**Finding the right biaxial strain in the (001) plane for a chosen strain normal to the plane in SiGe (zinc blende)**

We look for the biaxial strain in the (001) plane that gives SiGe (zinc blende) a strain normal to the plane of 0.35 %, within 0.08 %. Each run is a PBEsol calculation in the unnamed plane-wave code. Runs were possible at a fixed set of settings only. These were -1, -0.5, +0.5 and +1 %.

We start at +0.5 %. The result is -0.38 %.

The current value is too low. Here the physics helps, since a crystal that is stretched in a plane usually gets thinner across it. The next setting is therefore -0.5 %. It gives 0.38 %.

That meets the target of 0.35 %, so the search is over.